For Y (hcp), the task is to tune the pressure until the basal-plane product of resistivity and mean free path is 12.44 ×10⁻¹⁶ Ω m² to within 0.07 ×10⁻¹⁶ Ω m². The calculations were done with BLYP in VASP. For the geometries, I used structures that had already been relaxed with PBEsol, a different method. Runs are limited to 0, 1.5, 3 and 4.5 GPa, and no other settings are available.

First run: 1.5 GPa, giving 12.86 ×10⁻¹⁶ Ω m². That's too high, and from one run there's no telling which way to go, so the second run is at 4.5 GPa. It gives 12.16 ×10⁻¹⁶ Ω m².

From the last two runs, a linear estimate gives about 3.3 GPa. The next run is at 3 GPa, the closest setting available, and it gives 12.42 ×10⁻¹⁶ Ω m². That sits within the tolerance of the target, so no further runs are needed. Total: three runs.